Problem: among 13 crystals that contain silicon, find one with a heat capacity at 300 K within 0.30 J/(K·mol of atoms) of 20.49 J/(K·mol of atoms). Method: PBEsol, in VASP, calculating one candidate after another.

Before the search, we gather the mean nearest-neighbour distance of each candidate from earlier calculations into a table.

```json
[
  {"candidate": "RuOs3Si4", "structure": "Im-3m", "mean nearest-neighbour distance (Å)": 2.539},
  {"candidate": "LaRh2Si2", "structure": "I4/mmm", "mean nearest-neighbour distance (Å)": 2.555},
  {"candidate": "TiSi", "structure": "Cmcm", "mean nearest-neighbour distance (Å)": 2.455},
  {"candidate": "SiPb2", "structure": "fluorite", "mean nearest-neighbour distance (Å)": 3.025},
  {"candidate": "ScPdSi", "structure": "Pnma", "mean nearest-neighbour distance (Å)": 2.569},
  {"candidate": "Si7Ge", "structure": "R3m", "mean nearest-neighbour distance (Å)": 2.357},
  {"candidate": "Mg2Si", "structure": "antifluorite", "mean nearest-neighbour distance (Å)": 2.739},
  {"candidate": "W3Si", "structure": "Pm-3n", "mean nearest-neighbour distance (Å)": 2.524},
  {"candidate": "SiGe", "structure": "P-3m1", "mean nearest-neighbour distance (Å)": 2.393},
  {"candidate": "SiO2", "structure": "P4_12_12", "mean nearest-neighbour distance (Å)": 1.620},
  {"candidate": "ZrHfSi2O8", "structure": "I-4m2", "mean nearest-neighbour distance (Å)": 1.713},
  {"candidate": "BaSr2Al3Si3H3", "structure": "R3", "mean nearest-neighbour distance (Å)": 2.124},
  {"candidate": "TiRu2Si", "structure": "P4/mmm", "mean nearest-neighbour distance (Å)": 2.571}
]
```

For crystals that contain silicon, earlier results suggest that the heat capacity at 300 K tends to be higher when the mean nearest-neighbour distance is larger. We let this guide the search. Starting with BaSr2Al3Si3H3, we find a heat capacity at 300 K of 18.53 J/(K·mol of atoms). Since the value is too low, we look for a larger mean nearest-neighbour distance. SiGe, at 2.393 Å, gives 21.65 J/(K·mol of atoms). Drawing a straight line through the last two points, we expect the target near a mean nearest-neighbour distance of 2.293 Å. The closest remaining candidate is Si7Ge, at 2.357 Å, which yields 20.42 J/(K·mol of atoms). The result fits the target of 20.49 J/(K·mol of atoms), so this is the crystal we wanted. In all, the search took three runs.